# Pressure and the effective hole mass of VGaO4 (Cmmm)

PBEsol calculations in VASP locate the pressure that gives VGaO4 (Cmmm) an effective hole mass of 1.716 mₑ, within 0.009 mₑ. The available runs cover 0, 5, 10 and 15 GPa and no settings in between.

A first calculation at 15 GPa returns 1.596 mₑ.
The search opens at the extreme end of the range, and the result there is too low. That leaves settings on one side only. We run 10 GPa next and obtain 1.638 mₑ.
A linear estimate from the last two results points to roughly 0.7 GPa, so the next run goes to 0 GPa, the closest available setting, and returns 1.779 mₑ.
The linear estimate from the last two runs puts the target near 4.5 GPa. We run the closest setting, 5 GPa, and get 1.721 mₑ.
That result meets the tolerance, and the search ends after four runs.